TaPF (P3m1): setting the density by way of the strain along [1-100] under uniaxial stress

For TaPF (P3m1), where does the density hit 7.73 g/cm³, to within 0.01 g/cm³, as we vary the strain along [1-100] under uniaxial stress? We find out with PBE+D3(BJ) in VASP. Now, runs can be done at -1, 0, +1 and +2 %, but not at any other setting.

Our opening run at 0 % yields 7.75 g/cm³. What we have so far is too high. Physics helps here: stretching a crystal usually lowers its density. Following that, the next setting is +2 %, and it gives 7.69 g/cm³. A straight line through the last two runs reaches the target at about +0.7 %. The nearest setting we can use is +1 %, and it gives 7.72 g/cm³. That is close enough, and with three runs made the search is finished.